## Finding a crystal with a set electron affinity among films with (11-20) faces

Goal: find, among 14 films with (11-20) faces, a crystal whose electron affinity is 1.5 eV give or take 0.1 eV. Method: PBE, code: VASP 6.6.1, one crystal per run. Earlier calculations give the band gap for each candidate, as listed below.

```
candidate           crystal structure                    film  band gap (eV)
ZnSnO3(11-20)                     R3c                  10.7 Å            0.8
Al5As4P(11-20)                    R3m                   4.0 Å            2.0
YAlO3(11-20)                     R-3c                  10.6 Å            4.0
AlInSbAs(11-20)                   R3m                   8.8 Å            0.9
Cu3Ag2BrCl4(11-20)                R3m                   3.9 Å            1.1
NaSbSeS(11-20)                    R3m                  10.2 Å            1.1
Cs2IF(11-20)                     R-3m                   4.8 Å            3.6
ZnGeO3(11-20)                     R-3                  10.1 Å            1.7
SnPbTeS(11-20)                    R3m                   8.8 Å            1.0
ZnCd3HgTe5(11-20)                 R3m                   6.9 Å            1.3
ZnCd2S3(11-20)                   P3m1                   8.1 Å            1.9
CdPbTe2(11-20)                   R-3m                   9.0 Å            0.8
Ga2AsP(11-20)                       –  8 Å, As at the surface            1.6
Cd4Te3Se(11-20)                   R3m                   4.6 Å            1.9
```

For films with (11-20) faces, earlier results show an electron affinity that is mostly smaller where the band gap is larger. We let this guide which candidate to try. First up is CdPbTe2(11-20), with a result of 4.1 eV. The result is above the target. We move to a larger band gap and pick Cs2IF(11-20) (3.6 eV), which gives 1.5 eV. The result lies within the tolerance, so this crystal is the one we wanted.